### Required share of V replaced by Cr for a target film height in VBrO (single layer)

The film height of VBrO (single layer) depends on the share of V replaced by Cr. Target: 5.459 Å, tolerance 0.009 Å. Each run is a PET-OMat-S calculation in UPET. The calculations cover 0, 25, 50, 75 and 100 %. No other settings are available.

Run 1 at 0 % gives 5.595 Å. The first run used a setting at the end of the range. Its result was too high. Only settings on one side remain. The next run uses 50 %. It gives 5.502 Å. By a straight line through the last two results, the target lies at about 73 %. Closest setting: 75 %. It gives 5.463 Å. 5.463 Å at 75 % is close enough to 5.459 Å. The search ends after three runs.